## Which of the crystals of space group P4/mmm has the wanted density

Here is a search problem. Which of these 15 crystals of space group P4/mmm has a density of 5.7 g/cm³ to within 0.3 g/cm³? We answer it with VASP at the PBE level, one candidate after another. To guide the choice, we use the mean atomic mass, which is known for all candidates:

```
candidate  mean atomic mass (u)
LaScN2                     53.0
Cs2GeCl                    93.5
Na4AgS3                    37.0
Hf3SnS4                    97.8
MnPdBrF2                   55.9
ZnCd5O6                    60.3
Li2H                        5.0
Ca                         40.1
CdBi3O                    151.1
Hf2NO                      96.7
Al6N                       25.1
SiBN2                      16.7
Y2TaN3                     66.8
AuPb5                     205.5
ZrH6                       13.9
```

Earlier results for crystals of space group P4/mmm show that those with a higher mean atomic mass mostly have a higher density. We use this to guide the choice. We start with ZnCd5O6, which gives 7.6 g/cm³. Since the result exceeds the target, the next candidate has a lower mean atomic mass. This is Na4AgS3 (37.0 u), which gives 2.0 g/cm³. From the last two results, a straight line points to a mean atomic mass of about 52.4 u. Among those left, LaScN2 is closest with 53.0 u. The calculation gives 5.7 g/cm³. The result is close enough, so the search can stop here with this crystal.